Target: a volume per atom of 40.063 Å³ ± 0.700 Å³, sought among 9 crystals that contain rubidium. Each candidate is a separate PBEsol calculation in GPAW.

Known values of mean atomic mass for all candidates:

```json
[
  {"candidate": "RbNa3", "structure": "Fm-3m", "mean atomic mass (u)": 39},
  {"candidate": "Rb2CdSnIBr5", "structure": "Pmmm", "mean atomic mass (u)": 93},
  {"candidate": "CsRbSnBr6", "structure": "F-43m", "mean atomic mass (u)": 91},
  {"candidate": "RbPbBr3", "structure": "cubic perovskite", "mean atomic mass (u)": 106},
  {"candidate": "Rb2S", "structure": "Pnma", "mean atomic mass (u)": 68},
  {"candidate": "Rb2GeSnIBr5", "structure": "Pmmm", "mean atomic mass (u)": 89},
  {"candidate": "Rb4VGaF12", "structure": "P-3m1", "mean atomic mass (u)": 38},
  {"candidate": "RbYCdN2", "structure": "Ima2", "mean atomic mass (u)": 63},
  {"candidate": "Rb2TiCu2S4", "structure": "P4_2/mcm", "mean atomic mass (u)": 53}
]
```

Earlier work on crystals that contain rubidium suggests that their mean atomic masses and volumes per atom mostly rise together, a higher mean atomic mass going with a larger volume per atom. That guided the selection here.

The first candidate is Rb2GeSnIBr5, with a volume per atom of 36.283 Å³.

As the result falls short of the target, the next candidate has a higher mean atomic mass. Rb2CdSnIBr5 (93 u) yields 36.453 Å³.

The value is below the target, so RbPbBr3 is chosen for its higher mean atomic mass of 106 u. Its result is 40.056 Å³.

That matches 40.063 Å³ closely enough, so the search stops after three runs.